# Adjusting the share of Br replaced by I to obtain a given volume per atom in Cs2LiSbBr6 (Amm2)

To find the share of Br replaced by I for which the volume per atom of Cs2LiSbBr6 (Amm2) is 37.943 Å³ (within 0.400 Å³), I ran a series of PBE calculations in VASP. Only 0, 16.7, 66.7, 83.3 and 100 % can be used as settings.

At 66.7 %, the first calculation yields 44.938 Å³. This is above the target, and a single run does not show which way to go, so I made a second run at 16.7 %. It gives 40.286 Å³. The last step went in the right direction but not far enough, so I continued to 0 %. It gives 37.939 Å³. With 37.939 Å³ at 0 %, the target is met after three runs.